Which of 13 crystals of space group Cm has a degree of spin polarisation near the Fermi level of 53 %, within 2 %? Candidates are calculated one by one with PBEsol in SIESTA.

Known in advance, the mean atomic mass of each candidate is listed below:

| candidate | mean atomic mass (u) |
|---|---|
| Fe2NiCu | 58 |
| FeCo5 | 58 |
| FeCo3B4 | 34 |
| Co2NiCu | 60 |
| CoNiCu | 60 |
| Co4NiCu5 | 61 |
| FeCo2NiB2 | 42 |
| FeNi3B4 | 34 |
| AlCo | 43 |
| Co4Cu | 60 |
| FePt3B4 | 86 |
| CoCu4Ag | 70 |
| Co2Ni3Cu2 | 60 |

Among crystals of space group Cm, those with a higher mean atomic mass mostly have a higher degree of spin polarisation near the Fermi level, according to earlier results. The choice follows that.

1. CoCu4Ag comes first, with a degree of spin polarisation near the Fermi level of 66 %.
2. Too high. A crystal with a lower mean atomic mass comes next: Co4NiCu5, at 61 u. It gives 62 %.
3. Joining the last two results by a straight line points to a mean atomic mass of roughly 41 u. FeCo2NiB2 lies nearest with 42 u and yields 46 %.
4. Too low. A crystal with a higher mean atomic mass comes next: AlCo, at 43 u. It gives 25 %.
5. Mean atomic mass pointed one way, but the result for AlCo went the other. The rule of thumb has limits. To bring the value up, the next candidate has a higher mean atomic mass: Co2NiCu (60 u). It returns 72 %.
6. Above target, so Fe2NiCu is chosen for its lower mean atomic mass of 58 u. It yields 52 %.

Done in six runs: this crystal is the one that was looked for.